We wish to know the biaxial strain in the (100) plane at which the strain normal to the plane of TiSnPb2O6 (Pmm2) comes to 1.22 %, give or take 0.10 %. Calculations with PBE, carried out in VASP 6.6.1, will settle the question. It should be borne in mind that the computations are limited to -1.5, -0.75, +0.75 and +1.5 %.

A first calculation at +0.75 % yields -0.57 %.

As the current value is too low and a crystal that is stretched in a plane usually gets thinner across it, the search moves to -0.75 %. This gives 0.58 %.

The straight line through the last pair of points crosses the target at about -1.58 %, so the next run is at -1.5 %, the nearest setting. It yields 1.16 %.

The value is now close enough to 1.22 %, and no further runs are needed.